The aim is to find the pressure giving Ta2O5 (Pmm2) a density of 9.01 g/cm³, accurate to 0.03 g/cm³. Each run is an LDA calculation in VASP 6.6.1. Any answer must be taken from the settings that can actually be run, which are 0, 5, 10 and 20 GPa.

The first run, at 0 GPa, gives 8.63 g/cm³. As pressure raises the density, and the result so far is too low, 10 GPa is tried next. It yields 8.99 g/cm³. That is within the tolerance, and the search is complete.